For Ga8TeSe7 (P3m1), the aim is to find the strain along [11-20] under uniaxial stress at which the volume per atom comes to 25.31 Å³ within 0.01 Å³. Calculations with PET-OMat-S+D3(BJ), carried out in UPET 0.3.1, settle the matter. The search is confined to the settings 0, +0.5, +1 and +1.5 %, since these are the only ones at which a run can be made.

A first calculation at 0 % yields 25.18 Å³. It is known that stretching a crystal usually gives it more volume. With the current value too low, this fixes the side on which the search must continue, and the run with +0.5 % returned 25.24 Å³. Drawing a straight line through the last two points, one expects the target near +1.08 %. The run at +1 %, the nearest setting to this, yields 25.31 Å³. The result falls within the tolerance of the target, and the search is complete after three runs.